Which of 11 crystals of space group I-4m2 has an effective hole mass of 0.139 mₑ, within 0.010 mₑ? Candidates are run in turn with WC in FLEUR. Relaxation of the structures had been done separately with PBEsol. The candidates and their band gaps, as obtained in earlier calculations, are listed here.

```
candidate   band gap (eV)
YSc2InN4              0.7
ZnCd2Te2Se            0.5
Al3SbAs2              1.1
AlGa2SbP2             0.5
AlGa2AsP2             1.3
AlB2PN2               0.9
Al2GaP3               1.5
AlGa2Sb2P             0.4
AlGa2As2P             1.2
Sc2AlN3               2.0
Ga3SbP2               0.4
```

Earlier results for crystals of space group I-4m2 show that those with a larger band gap mostly have a larger effective hole mass. This guides the choice of candidates.

Starting with Sc2AlN3, the calculated effective hole mass is 4.252 mₑ.

The result is too high. Ga3SbP2, with a smaller band gap (0.4 eV), follows and gives 0.116 mₑ.

Since the result is below target, ZnCd2Te2Se is chosen for its larger band gap of 0.5 eV. It gives 0.134 mₑ.

That matches the target of 0.139 mₑ, so this crystal is the one sought. The search is complete after three runs.